**Strain along [100] under uniaxial stress as a control on the volume per atom of Zn5Ni4Pt (C2/m)**

We want the volume per atom of Zn5Ni4Pt (C2/m) at 12.758 Å³, within 0.009 Å³. Calculations with PBE in CP2K 2026.2 tell us which strain along [100] under uniaxial stress achieves this. We treat the settings as a discrete list: -3, -1.5, 0, +1.5 and +3 %. A run at any value outside this list is not possible.

Our first setting is -1.5 %. It gives 12.670 Å³. The value so far is too low. Since stretching a crystal usually gives it more volume, we move to 0 %, which gives 12.714 Å³.

If we draw a straight line through the last two results, it hits the target near +1.5 %. At +1.5 %, the nearest setting, we obtain 12.763 Å³. With this value inside the tolerance, the search is complete after three runs.

We now collect the runs above in one table, keeping the order in which they ran.

| strain (%) | volume per atom (Å³) |
|---|---|
| -1.5 | 12.670 |
| 0 | 12.714 |
| 1.5 | 12.763 |